# A search over biaxial strain in the (001) plane for a target volume per atom in SrCu2O2 (I4_1/amd)

Aim of this experiment: find the biaxial strain in the (001) plane that brings the volume per atom of SrCu2O2 (I4_1/amd) to 15.41 Å³ (tolerance 0.03 Å³). Method: PET-OMat-S, as implemented in UPET. Each run must use one of the settings 0, +1, +2 and +3 %. Other settings are not available.

The first run, at +3 %, gives 15.59 Å³. Known from physics: stretching a crystal usually gives it more volume. With the current value too high, the search moves to +1 % and obtains 15.19 Å³. Drawing a straight line through the last two results, we expect the target near +2.1 %. The closest setting we can use is +2 %. It gives 15.39 Å³. That meets the target of 15.41 Å³: at +2 % the result is 15.39 Å³. The search took three runs.